## Tuning the mean nearest-neighbour distance of Zr2InC (P6_3/mmc) through the strain along [0001] under uniaxial stress

This page records a search for the strain along [0001] under uniaxial stress that gives Zr2InC (P6_3/mmc) a mean nearest-neighbour distance of 2.5028 Å, within 0.0008 Å. All runs were made with r2SCAN in GPAW. Runs may be carried out at -3, -2, -1 and 0 %, and at no other settings.

The search is started at 0 %, where 2.5189 Å results.

It is known that stretching a crystal usually moves its atoms apart. With the current value too high, the search was therefore moved to -1 %, which gave 2.5132 Å.

A straight line through the last two runs reaches the target at about -2.8 %. The nearest available setting, -3 %, gives 2.5025 Å.

The result lies close enough to the target, and no further runs are needed. In total, three runs were made.